## Finding the strain along [0001] under uniaxial stress that gives NaLiTa2O6 (R3) a chosen uniaxial stress

The question here is at which strain along [0001] under uniaxial stress the uniaxial stress of NaLiTa2O6 (R3) reaches 2.71 GPa, to within 0.30 GPa. We answer it with PBE calculations in VASP. Runs were not possible at arbitrary settings. We could use -1.5, -0.75, +0.75 and +1.5 % and no others.

Our first calculation is at -0.75 %. The result is -1.43 GPa.

The result so far is too low. Since more stretching needs more tensile stress, the next setting should lie on the side that corrects this, so we ran +0.75 %, which gave 1.40 GPa.

From a linear estimate based on the last two runs, about +1.44 % should reach the target. The closest setting available is +1.5 %, giving 2.79 GPa.

This meets the target within the tolerance, and the search stops here. All together, three runs were made.